**Searching crystals that contain potassium for a target minimum direct gap**

The task is to find, among 12 crystals that contain potassium, a crystal whose minimum direct gap is 3.5 eV within 0.3 eV. Calculations with HSE06@PBE in GPAW treat one candidate after another. The structures used here had first been relaxed with r2SCAN. The table below gives the known mean atomic mass of every candidate.

| candidate | mean atomic mass (u) |
|---|---|
| K2SnCl6 (P4/mnc) | 45.5 |
| K2NbSbO6 (Pmm2) | 38.9 |
| K4ZnHgCl8 (Pm) | 50.4 |
| K3TaO8 (I-42m) | 35.5 |
| KNaBeF4 (P6_3) | 21.0 |
| K2GeBr6 (Fm-3m) | 70.0 |
| K3SiF7 (P4/mbm) | 25.3 |
| KSbS2 (C2/c) | 56.2 |
| K2AgSbBr6 (Fm-3m) | 78.7 |
| RbKMg2F6 (Fm-3m) | 28.7 |
| KTaO3 (Pnma) | 53.6 |
| K2GeSnI6 (Pm) | 103.1 |

The choice of candidate follows a pattern seen earlier for crystals that contain potassium. Where the mean atomic mass is higher, the minimum direct gap is mostly smaller.

1. First comes KSbS2, whose minimum direct gap is 2.3 eV.
2. Since the value falls short of the target, K2SnCl6 follows, with a lower mean atomic mass of 45.5 u. It yields 4.1 eV.
3. A straight line through the last two results puts the target at a mean atomic mass of about 49.1 u. Of the remaining candidates, K4ZnHgCl8 comes nearest, with 50.4 u, and it gives 4.5 eV.
4. Against the rule of thumb, K4ZnHgCl8 lies further from the target. Other factors than the mean atomic mass play a part, and we go on. Since the value exceeds the target, KTaO3 follows, with a higher mean atomic mass of 53.6 u. It yields 3.5 eV.

Its value matches the target of 3.5 eV within the tolerance, so this is the crystal the search looked for.